## Selecting a crystal from crystals that contain cadmium by its effective hole mass

Which of 9 crystals that contain cadmium has an effective hole mass of 0.356 mₑ, to within 0.060 mₑ? To answer this, the effective hole mass is calculated candidate by candidate with PBE, using CP2K 2026.2. The geometries entering the calculations had been obtained earlier by relaxation with PBEsol.

The following table lists the minimum direct gap of each candidate, as known from earlier calculations.

```
candidate	minimum direct gap (eV)
CdS (wurtzite)	1.2
Zn6CdHgS8 (P3m1)	0.9
Cd6Te5Se (P3m1)	0.5
Ca5CdO6 (Cm)	2.5
CdCO3 (R-3c)	3.8
Zn6Cd2Se3S5 (P3m1)	0.9
ZrCdN2 (R-3m)	2.3
ZnCdSeS (P3m1)	1.2
BaSrCdO3 (Imm2)	0.9
```

Since earlier results for crystals that contain cadmium show a larger effective hole mass mostly accompanying a larger minimum direct gap, this relation serves as a guide in the search.

The first candidate is CdCO3, for which the effective hole mass comes out as 1.658 mₑ.

The result is above the target, so we continue with ZrCdN2, a candidate with a smaller minimum direct gap (2.3 eV), and obtain 0.604 mₑ.

To bring the value down toward the target, a crystal with a smaller minimum direct gap is chosen next: CdS, at 1.2 eV, which gives 0.335 mₑ.

The crystal therefore matches the target within the tolerance and is the one the search was looking for.